Candidate by candidate, PBE0 calculations in VASP test 11 crystals of space group Pm for a minimum direct gap within 0.100 eV of 1.882 eV. The structures come from an earlier relaxation with r2SCAN. For each candidate, the table lists the mean atomic mass, which is known beforehand.

```
candidate,mean atomic mass (u)
Sc4AlIn3N8,41.46
ScAlGaInAs4,69.52
WPbO5,67.29
NaLiH2S2,16.01
Zn3Cd3Te4S2,92.32
Cd3HgSe4,106.71
ScAl3Ga4N8,32.30
ScAlGa2N4,33.43
Mg2BeCd2HgS6,56.28
NaAuH2S2,47.68
HfTi2SiO8,35.86
```

Earlier data on crystals of space group Pm suggest that the mean atomic mass and the minimum direct gap move apart: a higher mean atomic mass mostly comes with a smaller minimum direct gap. The choice of candidates follows this.

The first candidate is Mg2BeCd2HgS6, and its minimum direct gap comes out at 3.384 eV. To bring the value down, we try Cd3HgSe4, with a mean atomic mass of 106.71 u, which is higher. It returns 1.759 eV. The last two results, joined by a straight line, suggest a mean atomic mass of about 102.89 u. Among those left, Zn3Cd3Te4S2 (92.32 u) fits best. Its result is 1.815 eV. This is the crystal the search is after, found after three runs.